A worked search through crystals of space group Cmcm for a given Fermi velocity

Among 12 crystals of space group Cmcm, the one with a Fermi velocity of 3.629 ×10⁵ m/s is to be found, to within 0.100 ×10⁵ m/s. The candidates are calculated one at a time in CP2K 2026.2 with PBEsol.

Earlier calculations have provided the volume per atom of all candidates. They are collected in the following table.

```json
[
  {"candidate": "MoB", "volume per atom (Å³)": 10.276},
  {"candidate": "LaNi", "volume per atom (Å³)": 22.165},
  {"candidate": "YGe", "volume per atom (Å³)": 22.541},
  {"candidate": "ZrNi", "volume per atom (Å³)": 16.166},
  {"candidate": "ScGe", "volume per atom (Å³)": 18.858},
  {"candidate": "TaB", "volume per atom (Å³)": 11.101},
  {"candidate": "NiB", "volume per atom (Å³)": 7.875},
  {"candidate": "NbB", "volume per atom (Å³)": 11.363},
  {"candidate": "BaSi", "volume per atom (Å³)": 30.484},
  {"candidate": "HfNi", "volume per atom (Å³)": 15.679},
  {"candidate": "SrSi", "volume per atom (Å³)": 26.853},
  {"candidate": "WB", "volume per atom (Å³)": 10.253}
]
```

In earlier results for crystals of space group Cmcm, crystals with a larger volume per atom mostly showed a lower Fermi velocity. Candidates are therefore picked with this trend in mind.

The search is started with ScGe. Its Fermi velocity comes out as 4.546 ×10⁵ m/s. The result lies above the target. For this reason YGe is taken next, as its volume per atom is larger (22.541 Å³). A value of 4.701 ×10⁵ m/s is obtained. The rule of thumb does not hold for YGe: its result has moved away from the target. Other factors besides volume per atom must play a part, and the search is continued. A larger volume per atom should bring the value down, so BaSi is chosen, with 30.484 Å³. Its result is 3.698 ×10⁵ m/s. Since the result is close enough to the target, 3.629 ×10⁵ m/s, this crystal is taken as the answer.